The task: find the strain along [0001] under uniaxial stress at which Cd3Te2Se (P3m1) has a volume per atom of 33.319 Å³, to within 0.020 Å³. We compute with PET-MAD-S 1.6 in UPET. The set of possible settings consists of -1, 0, +1 and +2 % and nothing in between.

We start at 0 % and obtain 33.085 Å³.
We know that stretching a crystal usually gives it more volume. With the current value too low, this points to +1 %, which yields 33.195 Å³.
The linear estimate from the last two runs points to about +2.1 %. We run at +2 %, the closest available setting, and obtain 33.323 Å³.
The run at +2 % gives 33.323 Å³ and meets the target.